The task is to identify which of 12 crystals of space group I4_1/amd has a minimum direct gap of 1.11 eV, within 0.20 eV. The minimum direct gap is calculated for one candidate at a time with PBEsol in CP2K 2026.2. Prior to these calculations, all structures were relaxed with r2SCAN.

The mean atomic mass of each candidate is already known and is listed below.

| candidate | mean atomic mass (u) |
|---|---|
| CaAg2O2 | 57.6 |
| SrAg2O2 | 67.1 |
| LuPO4 | 45.0 |
| HfO2 | 70.2 |
| SrCu2O2 | 49.3 |
| YPO4 | 30.6 |
| Ag2PbO2 | 91.0 |
| ZrO2 | 41.1 |
| ZrHfO4 | 55.6 |
| InPO4 | 35.0 |
| BaAg2O2 | 77.0 |
| ScPO4 | 23.3 |

The selection relies on a trend seen in earlier results for crystals of space group I4_1/amd: those with a higher mean atomic mass mostly have a smaller minimum direct gap.

The search begins with SrCu2O2. Its minimum direct gap is calculated as 1.70 eV. With the result too high, a candidate with a higher mean atomic mass is selected, namely ZrHfO4 at 55.6 u. It yields 3.55 eV. The calculation for ZrHfO4 runs against the rule of thumb, moving the result away from the target. Other influences besides the mean atomic mass must be present. The search continues. To lower the result, the next crystal has a higher mean atomic mass: BaAg2O2, at 77.0 u. Its calculation gives 1.65 eV. A linear estimate from the last two results places the target near a mean atomic mass of 83.1 u. The closest remaining candidate is Ag2PbO2, at 91.0 u. Its result is 1.11 eV. Ag2PbO2 meets the target with 1.11 eV, after four runs.